We have been determining, by calculation with PBE in CP2K, which biaxial strain in the (001) plane gives BaAg2Se2 (I4/mmm) a band gap of 0.573 eV to within 0.010 eV. Only the settings -2, -1, 0, +1 and +2 % were available for runs, and no values between them have been computed.

The search opened with a run at 0 %, which gave 0.513 eV. Since the value was below the target and one run alone gave no indication of direction, we tried -2 % next and obtained 0.606 eV. The last two runs, joined by a straight line, point to about -1.3 %. At -1 %, the nearest setting we could use, the calculation gave 0.570 eV. The result matches the target of 0.573 eV within the tolerance, and with three runs made the search was finished.